At which strain along [111] under uniaxial stress does the volume per atom of PbTe (rock salt) come to 33.577 Å³, within 0.020 Å³? Calculations with PBEsol in VASP 6.6.1 answer this. The data set covers 0, +1.2, +2.4 and +3.6 % and no intermediate settings.

First, at 0 %: 33.444 Å³. The value so far is too low. Since stretching a crystal usually gives it more volume, the next run uses +1.2 %, which gives 33.563 Å³. Since this lies within the tolerance of the target, no further runs are needed.